Aim: to find the shear strain between [001] and [110] at which the Fermi velocity of VMn (CsCl type) reaches 4.900 ×10⁵ m/s, within 0.005 ×10⁵ m/s. Method: PBE calculations in VASP. No setting other than 0, +1.8, +3.6 and +5.4 % can be used in the runs.

Run 1, at 0 %, gives 4.966 ×10⁵ m/s.

The first run used an end setting of the range and its result was too high, so only settings on one side remain. The next is +3.6 %, which gives 4.900 ×10⁵ m/s. The result agrees with the target of 4.900 ×10⁵ m/s to within the tolerance, so the search is complete after two runs.